Finding a chosen band gap among crystals of two elements

Which of 15 crystals of two elements has a band gap of 4.66 eV, within 0.20 eV? The band gap is calculated for one candidate at a time. The calculations use r2SCAN in Quantum ESPRESSO. The geometries were not relaxed in this step. They had been relaxed with r2SCAN+D3(BJ) before. For each candidate, the mean atomic mass is known in advance. It is shown below.

| candidate | structure | mean atomic mass (u) |
|---|---|---|
| HgS | rock salt | 116 |
| YBr | P-3m1 | 84 |
| AuCl3 | P2_1/c | 76 |
| CdCl2 | R-3m | 61 |
| BeI2 | Ibam | 88 |
| HCl | Cmc2_1 | 18 |
| ZrS2 | CdI2 type | 52 |
| HgO | Pnma | 108 |
| MoS2 | P6_3/mmc | 53 |
| SiBr4 | P2_1/c | 70 |
| HBr | Cmc2_1 | 40 |
| HgO | P3_121 | 108 |
| YI | P-3m1 | 108 |
| HgS | P3_221 | 116 |
| HgS | zinc blende | 116 |

Earlier results cover crystals of two elements. In them, the band gap is mostly smaller where the mean atomic mass is higher. This helps decide which candidate to try.

The search begins with HgS (P3_221). The band gap is 1.62 eV.

That is too low. So the next crystal should have a lower mean atomic mass. The choice is SiBr4, with a mean atomic mass of 70 u. It gives 4.50 eV.

That is close enough to 4.66 eV. So this crystal is the answer. It took two runs.